Finding the strain along [001] under uniaxial stress at which ScInN2 (P4/mmm) reaches a target maximum zone-centre phonon frequency without LO shift

To find the strain along [001] under uniaxial stress that gives ScInN2 (P4/mmm) a maximum zone-centre phonon frequency without LO shift of 491 cm⁻¹ (within 3 cm⁻¹), I ran a series of PBEsol calculations in Quantum ESPRESSO. The set of settings is fixed at -1.5, -0.75, 0, +0.75 and +1.5 %, and runs outside that set are not possible.

A first run at 0 % comes out at 507 cm⁻¹.
That is too high, and from one run alone it is not clear which way to go, so a second run is made at -0.75 %. It gives 521 cm⁻¹.
Drawing a straight line through the last two points puts the target near +0.86 %. I used +0.75 %, the closest available setting, and got 493 cm⁻¹.
So +0.75 % does the job, giving 493 cm⁻¹. That took three runs altogether.

Here are all the runs described above, in the order they were made:

| strain (%) | max. phonon at Γ, no LO shift (cm⁻¹) |
|---|---|
| 0 | 507 |
| -0.75 | 521 |
| 0.75 | 493 |